# Screening films that contain indium by ionisation energy

Among 11 films that contain indium, I looked for one with an ionisation energy of 7.376 eV, within 0.040 eV, calculating one at a time with HSE06@PBE in GPAW. These calculations start from structures that had already been relaxed with r2SCAN.

For each candidate, the band gap is known from previous calculations:

| candidate | crystal structure | film | band gap (eV) |
|---|---|---|---|
| In2O3(0001) | R-3c | 12.3 Å | 2.68 |
| AlInTl2Se4(100) | I-42m | 8.0 Å | 1.65 |
| Ga2InAs2P(100) | Imm2 | 4.1 Å | 2.38 |
| InCl(001) | Cmcm | 13.4 Å | 2.31 |
| In2AsP(11-20) | R3m | 8.5 Å | 1.60 |
| InAlSb2(11-20) | P3m1 | 6.7 Å | 1.08 |
| Ga2InAs3(010) | Cmc2_1 | 10.6 Å | 1.45 |
| In4AsP3(010) | Cm | 6.3 Å | 1.81 |
| InI(001) | Cmcm | 4.7 Å | 2.58 |
| AlIn2P3(010) | Cc | 7.0 Å | 2.25 |
| AlInAs2(100) | Pmn2_1 | 4.2 Å | 2.35 |

The guide here was a trend from earlier results for films that contain indium, in which a larger band gap mostly comes with a higher ionisation energy.

Starting with InAlSb2(11-20), I got an ionisation energy of 5.280 eV. With the result too low, In2O3(0001) came next because of its larger band gap (2.68 eV). It gave 7.352 eV. This one fits, and the search ended after two runs.